We want the biaxial strain in the (100) plane at which WMo3N4 (C2/m) has a mean nearest-neighbour distance of 2.166 Å, give or take 0.001 Å. The runs below use PET-MAD-S 1.6 in UPET. The choice is limited to -2.4, -1.2, 0, +1.2 and +2.4 %, so any answer has to be one of those.

The run at 0 % is the starting point, and it yields 2.157 Å. At this point the result is too low. The physics helps here: stretching a crystal usually moves its atoms apart. So +1.2 % is the sensible next step, and it returns 2.161 Å.

The linear estimate through the last two runs is about +2.7 %. Running the nearest setting, +2.4 %, gives 2.166 Å. That is within the tolerance, so the search stops here.